The minimum direct gap of crystals of space group Cmmm and a search for a target value

Using G0W0@PBE in VASP, I calculate the minimum direct gap of one candidate at a time until one of 11 crystals of space group Cmmm reaches 1.625 eV, within 0.100 eV. The crystal structures used here had already been relaxed with LDA.

For every candidate I already know the mean atomic mass, as the following table shows.

| candidate | mean atomic mass (u) |
|---|---|
| BaZr2PbO6 | 62.3 |
| ZrTi3O8 | 30.2 |
| ZrSnO4 | 45.7 |
| HfSnO4 | 60.2 |
| NbAlO4 | 30.6 |
| TiSiO4 | 23.3 |
| Sc3InN4 | 38.2 |
| HfGeO4 | 52.5 |
| Sc3AlN4 | 27.2 |
| Ta2O5 | 63.1 |
| Sc3GaN4 | 32.6 |

Within crystals of space group Cmmm, the earlier data show that a higher mean atomic mass usually means a larger minimum direct gap. This guides which crystal I look at next. I begin the search with HfGeO4 and obtain a minimum direct gap of 3.524 eV. The result lies above the target. Next I take Sc3AlN4, with a lower mean atomic mass of 27.2 u, and obtain 0.984 eV. If I draw a straight line through the last two results, the target falls at a mean atomic mass of about 33.6 u. The closest remaining candidate is Sc3GaN4, at 32.6 u, and it yields 1.306 eV. The linear estimate from the last two results is a mean atomic mass of about 37.9 u. Among the remaining crystals, Sc3InN4 with 38.2 u is nearest, and its result is 1.671 eV. That matches the target of 1.625 eV, and I stop after four runs.